Here the search runs over 13 films that contain selenium. The aim is an ionisation energy of 5.417 eV, within 0.040 eV, and each candidate is calculated separately with PBEsol in the unnamed plane-wave code.

The following table gives, for each candidate, the band gap obtained in earlier calculations.

```
candidate          crystal structure                     film  band gap (eV)
Bi2Se3(001)                     Pnma                   11.4 Å            1.1
ZnCdSe2(11-20)                   R3m                   10.3 Å            1.4
Cd2TeSe(11-20)                  P3m1                    6.7 Å            1.7
Mg4Se3S(11-20)                 P-6m2                    4.5 Å            2.7
ZnHgSe2(100)                  Pna2_1                   14.3 Å            0.7
Zn5Te2Se2S(11-20)                R3m                    4.1 Å            2.5
Zr5Si5Se4O16(001)                  –  13 Å, Se at the surface            0.4
Th5Si5Se4O16(110)                  –  13 Å, Se at the surface            1.6
SnPb4Se5(010)                   R-3m                    8.6 Å            0.8
GaInAg2Se4(100)                  I-4                   12.0 Å            0.5
Mg2Cd3Te3Se2(010)                 Cm                    8.9 Å            1.8
Ag2SnTe2Se(010)               Cmc2_1                   20.1 Å            0.2
GaCdSbSe(11-20)                  R3m                   19.4 Å            0.7
```

For films that contain selenium, previous results indicate that the band gap and the ionisation energy tend to rise together, those with a larger band gap mostly having a higher ionisation energy. We use this to pick candidates. The search starts with ZnCdSe2(11-20). Its ionisation energy is 5.660 eV. Too high. Following the rule of thumb, we choose Bi2Se3(001), whose band gap of 1.1 eV is smaller, and find 5.426 eV. With this, the crystal that matches the target of 5.417 eV has been found.